Screening crystals of the CdI2 type for a target transverse speed of sound

Which of these 11 crystals of the CdI2 type has a transverse speed of sound of 3.827 km/s, within 0.060 km/s? The transverse speed of sound is calculated with PET-OMAD-S in UPET, one candidate at a time.

The mean nearest-neighbour distance of every candidate is already known from earlier calculations:

| candidate | mean nearest-neighbour distance (Å) |
|---|---|
| NbRe2 | 2.705 |
| SrSi2 | 2.642 |
| BaSi2 | 2.700 |
| Nb2Mo | 2.762 |
| V2C | 2.006 |
| W2C | 2.116 |
| PtRu2 | 2.611 |
| CaSi2 | 2.582 |
| NbMo2 | 2.735 |
| V2B | 2.090 |
| IrRu2 | 2.646 |

Earlier results for crystals of the CdI2 type show that those with a larger mean nearest-neighbour distance mostly have a lower transverse speed of sound. This helps decide which candidate to try next. The search begins with W2C, at 2.594 km/s. The result is below the target, so the next candidate should have a smaller mean nearest-neighbour distance. V2C, with 2.006 Å, comes out at 3.865 km/s. That fits, so the search stops with this crystal.